The question here is which pressure brings the lattice parameter c of BiFeO3 (R3c) to 13.32 Å, within 0.03 Å. We answer it with r2SCAN calculations in the unnamed code. The possible settings are 0, 2.5, 5, 7.5 and 10 GPa. Runs at other values are not an option.

The search opens at 5 GPa, with a result of 13.56 Å. Physics gives a clear hint here, since pressure usually shortens the lattice parameters. As the value so far is too high, the next step is 7.5 GPa, which yields 13.43 Å. A straight line through the last two runs reaches the target at about 9.6 GPa. The nearest available setting is 10 GPa, which gives 13.31 Å. That is close enough, and the search ends.